Effect of biaxial strain in the (0001) plane on the band gap of Al2O3 (R-3c)

At which biaxial strain in the (0001) plane does the band gap of Al2O3 (R-3c) reach 7.491 eV, within 0.020 eV? Calculations with r2SCAN in VASP 6.6.1 answer this. Values are available at -2.25, -1.5, -0.75 and 0 %. Other settings have no entries.

At 0 %, the first run gives 7.183 eV.

At the end setting of the first run, the value was too low. So the search can only move one way. −1.5 % comes next, with a result of 7.503 eV.

This is close enough to 7.491 eV. The search is complete.

The runs can be interpolated. This puts exactly 7.491 eV at about −1.444 %.